We search for the strain along [110] under uniaxial stress that brings the band gap of GaPb2SbO6 (P4/mmm) to 0.352 eV within 0.006 eV, using LDA in GPAW. A prior PBEsol relaxation fixes the structures used here. The available runs cover 0, +0.75, +1.5 and +2.25 % and no settings in between.

The first run, at 0 %, gives 0.370 eV.

The search opens at the extreme end of the range, and the result there is too high. That leaves settings on one side only. We run +1.5 % next and obtain 0.309 eV.

A linear estimate from the last two results points to roughly +0.44 %, so the next run goes to +0.75 %, the closest available setting, and returns 0.349 eV.

The result lies within the tolerance, which ends the search after three runs.